Finding the biaxial strain in the (010) plane at which SiGe2Sn (Pmm2) reaches a chosen volume per atom

Here I looked for the biaxial strain in the (010) plane that gives SiGe2Sn (Pmm2) a volume per atom of 23.91 Å³, allowing a deviation of 0.05 Å³. All runs used PBEsol in GPAW. Since the calculations can only be done at -3, -2, -1 and 0 %, the question really comes down to which of these settings gets closest.

At 0 %, the starting point, the result is 24.88 Å³. The current result is too high, and stretching a crystal usually gives it more volume. Putting those two together, the next setting to try was -1 %. It gave 24.54 Å³. From the last two runs, a linear estimate gives about -2.9 %. Taking the nearest available setting, -3 %, the result is 23.93 Å³. That is within the tolerance, so the search stops here.

If it helps, this table lists each run from the first to the last.

| strain (%) | volume per atom (Å³) |
|---|---|
| 0 | 24.88 |
| -1 | 24.54 |
| -3 | 23.93 |